Question: which of 10 chlorine-doped crystals reaches a substitution energy of 3.7 eV, within 0.2 eV? I compute candidates one by one using PET-MAD-S 1.6 in UPET.

I start from the changes in volume per atom of the candidates, which earlier calculations provide:

```
candidate  crystal structure                                                              defect  change in volume (%)
PdS                NiAs type  Cl-doped, +2% biaxial strain in the (0001) plane, cell of 36 atoms                 0.399
Nb5C2N3                P-6m2                                          Cl-doped, cell of 40 atoms                 1.465
Ga2Se3                    Cc                                          Cl-doped, cell of 50 atoms                 0.563
BAs              zinc blende                                          Cl-doped, cell of 54 atoms                 0.860
ZrHfC2                  R-3m                                          Cl-doped, cell of 28 atoms                 2.645
WN                   WC type                                          Cl-doped, cell of 36 atoms                 3.629
ZrHf2C3                P-3m1                                          Cl-doped, cell of 24 atoms                 2.705
HfTi2N3                P-3m1                                          Cl-doped, cell of 24 atoms                 4.852
MoB2                  P6/mmm                                          Cl-doped, cell of 24 atoms                10.942
HgTe             zinc blende                                          Cl-doped, cell of 32 atoms                -0.006
```

I rely on a trend from earlier results for chlorine-doped crystals: those whose change in volume per atom is larger mostly have a substitution energy that is higher. My first run is for Cl-doped HgTe. The substitution energy is -0.6 eV. The result is below the target. Next is Cl-doped HfTi2N3, whose change in volume per atom is larger at 4.852 %. It gives 3.6 eV. It matches the target of 3.7 eV, and I stop after two runs.